The aim is to find the biaxial strain in the (001) plane at which HfNiSi (half-Heusler) has a minimum direct gap of 1.89 eV, within 0.01 eV. The minimum direct gap is calculated with G0W0@PBE in ABINIT 10.8.3. The geometries were taken from an earlier relaxation with PBE. Calculations are available only at -2.25, -1.5, -0.75 and 0 %.

The first run, at 0 %, gives 1.96 eV. With the extreme setting already giving too high a value, only settings in one direction are left to test. Next is −1.5 %, with a result of 1.89 eV. This meets the target of 1.89 eV within the tolerance, and no further runs are needed.